### Finding a crystal with a chosen shear modulus among crystals that contain gallium

The shear modulus should be 88 GPa, within 3 GPa. Candidates: 9 crystals that contain gallium, calculated in turn with PBEsol in the unnamed plane-wave code.

The candidates and their mean nearest-neighbour distances, as found in earlier calculations, are as follows.

| candidate | structure | mean nearest-neighbour distance (Å) |
|---|---|---|
| AlGa2In2Sb5 | I-4m2 | 2.696 |
| AlGa2Sb2As | P3m1 | 2.554 |
| LuGaB4 | Cmmm | 1.952 |
| AlGaAg2S4 | P3m1 | 2.411 |
| SrAlGaS4 | P4/nbm | 2.385 |
| Ga2O3 | R-3 | 1.919 |
| GaAgSiSe4 | I-4 | 2.356 |
| LuGaO3 | R-3 | 2.002 |
| AlGa4N5 | R3m | 1.929 |

Earlier results for crystals that contain gallium show that those with a larger mean nearest-neighbour distance mostly have a lower shear modulus. This guides the choice of the next candidate.

1. AlGa2In2Sb5 is calculated first and gives 25 GPa.
2. Below target. Next is LuGaO3, with a smaller mean nearest-neighbour distance of 2.002 Å: 67 GPa.
3. Too low, so a crystal with a smaller mean nearest-neighbour distance is next: Ga2O3 (mean nearest-neighbour distance 1.919 Å). It gives 87 GPa.

This crystal matches the target within the tolerance, which ends the search after three runs.